**Searching crystals that contain niobium for a target bulk modulus**

Among 13 crystals that contain niobium, we seek one with a bulk modulus of 257 GPa, allowing a deviation of 8 GPa. Each candidate is calculated separately with PET-OMAD-S, using UPET 0.3.1.

Earlier calculations supply the formation energy of the candidates, and the table below gathers these values.

```
candidate,formation energy (eV/atom)
Hf3NbB8 (P6/mmm),-0.99
TaNbAs2 (Pm),-0.01
TaNbW2C2N2 (Pmm2),-0.75
Nb6SnSb (Pm-3),-0.28
TaNbAs2 (R-3m),-0.15
HfNbSi4 (Amm2),-0.60
Ta2NbMoC2 (P3m1),-0.51
Nb2Ag (Fmmm),0.11
TaNbW2C2N2 (Pm),-0.75
YHf2Nb (Pmm2),0.21
NbW2Si6 (C2/m),-0.48
Hf3NbN4 (Cmmm),-1.76
Nb3VC2N2 (R3m),-0.87
```

In earlier results for crystals that contain niobium, a lower bulk modulus mostly appears together with a higher formation energy, and the search used this relation to decide which candidates to calculate.

Calculating YHf2Nb first yields a bulk modulus of 86 GPa. Since the value lies below the target, the search moves to a lower formation energy and takes Hf3NbB8 (−0.99 eV/atom), which yields 230 GPa. To bring the value up, the search turns to Hf3NbN4, which has a lower formation energy of −1.76 eV/atom. Its result is 255 GPa. With this the search ended, since this crystal meets the target of 257 GPa, after three runs in total.